We search 15 crystals that contain oxygen for a band gap of 1.39 eV, allowing 0.20 eV either way. One candidate at a time, the band gap is calculated with revPBE+D3(BJ) in CP2K. Before these calculations, all structures were relaxed with PBE.

The mean atomic mass of the candidates is already available and is listed here.

| candidate | mean atomic mass (u) |
|---|---|
| CaMgO2 (R-3m) | 24.10 |
| Ga3InO6 (Cm) | 42.00 |
| SrHgTeO (Cmcm) | 107.95 |
| AlGa2InO6 (Cm) | 37.72 |
| LaGaO3 (R-3c) | 51.33 |
| GaInCu2O4 (P-3m1) | 46.95 |
| Al3GaO6 (R-3) | 24.67 |
| Ba2PbO4 (I4/mmm) | 77.98 |
| Zn3CdO4 (Pm) | 46.57 |
| Ce2BiO2 (I4/mmm) | 104.24 |
| SrCdTeO (Cmcm) | 85.91 |
| Rb2PbO3 (Cmc2_1) | 71.02 |
| La2SO6 (C2/c) | 45.10 |
| Al3As2PO12 (C2) | 25.21 |
| AlGa3O6 (Cm) | 33.21 |

Earlier results for crystals that contain oxygen show that those with a higher mean atomic mass mostly have a smaller band gap. We use this to guide the choice among the candidates. Starting with LaGaO3, we find a band gap of 3.34 eV. The result is above the target. We therefore move to a higher mean atomic mass and try Ba2PbO4 (77.98 u), which gives 1.14 eV. A linear estimate from the last two results suggests a mean atomic mass of roughly 74.95 u. Rb2PbO3, with 71.02 u, is the nearest candidate left, and its result is 1.45 eV. So this crystal is the one we were searching for, and we can stop here.